## Adjustment of the biaxial strain in the (001) plane for a chosen mean nearest-neighbour distance of W2MoSi5Ge (Fmm2)

I searched for the biaxial strain in the (001) plane at which the calculated mean nearest-neighbour distance of W2MoSi5Ge (Fmm2) equals 2.5785 Å within 0.0004 Å. All runs used LDA in GPAW 26.7.0. I could run the calculations only at the following settings: 0, +0.8, +1.6 and +2.4 %.

My first calculation was made at +1.6 % and gave 2.5739 Å. Too low a value and no indication of direction led to a second run, at +0.8 %, which yielded 2.5776 Å. The direction was correct, the distance not. At 0 %, further along, the result was 2.5786 Å. This is within the tolerance, so the search ended there after three runs.